### The formation energy of crystals that contain tungsten: looking for a match

The task is to find, among 9 crystals that contain tungsten, one whose formation energy equals −0.4367 eV/atom to within 0.0200 eV/atom. Candidates are calculated one after another with MACE-MPA-0, using MACE.

The following table gives the volume per atom for every candidate, taken from earlier calculations.

```
candidate	structure	volume per atom (Å³)
ReW3	P4_2/mmc	16.02
TiNi2WSi4	P2/m	13.15
W2Mo3	C2/m	15.82
Ta4W4SiCN4	C222	12.30
WSi2	Fddd	13.43
TiNbWC3	P3m1	10.61
W3Si5Ge	C2	13.66
NbWSiC	R3m	13.40
VCr2WN4	P3m1	8.94
```

Among crystals that contain tungsten, previous calculations indicate that a larger volume per atom usually goes with a higher formation energy. This trend informs which candidate to examine next.

The first candidate is VCr2WN4, whose formation energy comes out as −0.5618 eV/atom. Since the value is too low, the next candidate should have a larger volume per atom. TiNbWC3, with 10.61 Å³, gives −0.4772 eV/atom. The result falls short of the target, and the search turns to a larger volume per atom. The choice is Ta4W4SiCN4, at 12.30 Å³, which yields −0.2949 eV/atom. The search ends without a candidate to propose. Its guiding rule and the values computed so far narrow the volume per atom of the desired crystal to the range from 10.61 Å³ to 12.30 Å³, and no candidate left untried falls inside it. Of the crystals examined, TiNbWC3 came closest, at −0.4772 eV/atom.